Reaching a set density in TiTaGe2 (Pmm2) by varying the biaxial strain in the (100) plane

Goal: find the biaxial strain in the (100) plane at which TiTaGe2 (Pmm2) has a density of 9.327 g/cm³ (±0.010 g/cm³). All runs used MACE-MPA-0 in MACE 0.3.16. Runs are only available at -2, -1, 0, +1 and +2 %.

First run at 0 %, result 9.480 g/cm³. The value is too high, and since stretching a crystal usually lowers its density, the next run uses +2 %. It gives 9.331 g/cm³. That is within the tolerance, so the search stops here.